# Which of the crystals of four elements has the wanted band gap?

We have 9 crystals of four elements. We look for one with a band gap of 3.046 eV, within 0.100 eV. Each candidate is calculated separately with PBEsol, using GPAW 26.7.0. All structures were first relaxed. This was done with r2SCAN.

For every candidate we already know the mean atomic mass. The table gives it.

```
candidate	structure	mean atomic mass (u)
Ti3Co3SiGe2	P-6	54.86
CsGeIBr2	P4/mmm	98.45
AlGa2In2P5	C222	55.09
AlGa2InP4	Amm2	50.64
AlGa2Sb2As	P3m1	80.81
SrZr2PbO6	P4/mmm	57.33
La4HfTi3O14	R-3m	50.08
Al2In4As3P3	Cm	69.24
CaSnB2O6	R-3	27.64
```

Earlier results for crystals of four elements show that those with a higher mean atomic mass mostly have a smaller band gap. We use this to choose the next candidate.

For AlGa2InP4, the first candidate, we get 1.105 eV. The value falls short of the target. Next is CaSnB2O6, with a lower mean atomic mass, namely 27.64 u. The calculation gives 3.873 eV. The result lies above the target. So we turn to La4HfTi3O14, which has a higher mean atomic mass of 50.08 u. Its value is 2.995 eV. This matches the target of 3.046 eV, so this crystal is the answer.